### Finding the pressure at which NiRuGe2 (Pmn2_1) has the desired mean nearest-neighbour distance

At what pressure does the mean nearest-neighbour distance of NiRuGe2 (Pmn2_1) reach 2.3675 Å, within 0.0020 Å? This is determined by calculations with r2SCAN in GPAW 26.7.0. Runs can be carried out at the following settings only: 0, 5, 10 and 15 GPa.

The search begins at 15 GPa, with a result of 2.3518 Å.

It is known that pressure usually brings the atoms closer together. With the current value too low, this points to 10 GPa as the next setting, which gives 2.3666 Å. This is within the tolerance, and the search ends here.